The thickness of a film with (001) faces that gives SrS (rock salt) a chosen band gap

Here, r2SCAN calculations in GPAW locate the thickness of a film with (001) faces that gives SrS (rock salt) a band gap of 2.96 eV to within 0.01 eV. Runs are possible at 9, 12, 14.9 and 17.9 Å only.

The first run, at 17.9 Å, gives 2.94 eV. The opening run takes the outermost setting and falls short of the target. No setting lies further out, so the next candidate is 12 Å. It gives 3.00 eV. The target lies between the results at 12 Å and 17.9 Å, so the next run uses 14.9 Å, which lies between them. It gives 2.96 eV. This lies within the tolerance, so the search stops here.